We want to find the pressure at which AlCoO3 (R-3) has a density of 5.27 g/cm³, to within 0.01 g/cm³. The calculations are done with AM05 in SIESTA 5.4.2. No settings other than 0, 3, 6 and 9 GPa can be used for a run.

The starting point is 9 GPa, with a result of 5.38 g/cm³.

Known from physics: pressure raises the density. With the current value too high, the search moves to 3 GPa and obtains 5.27 g/cm³. That is close enough to the target, and no further run is needed.